# Workflow record: volume per atom of ZrCu (Cm) controlled by biaxial strain in the (100) plane

The question was which biaxial strain in the (100) plane gave ZrCu (Cm) a volume per atom of 16.734 Å³, within 0.020 Å³. It was answered with calculations using PBEsol in VASP. The workflow allowed runs at -2.4, -1.2, 0, +1.2 and +2.4 % and at no other settings.

The first run, at 0 %, gave 16.894 Å³. The current value was too high, and stretching a crystal usually gives it more volume. Accordingly, -1.2 % was chosen as the next setting. Its run gave 16.815 Å³. The last two runs, joined by a straight line, pointed to about -2.4 %. At -2.4 %, the closest available setting, the result was 16.720 Å³. The result lay close enough to the target of 16.734 Å³, so the search stopped here.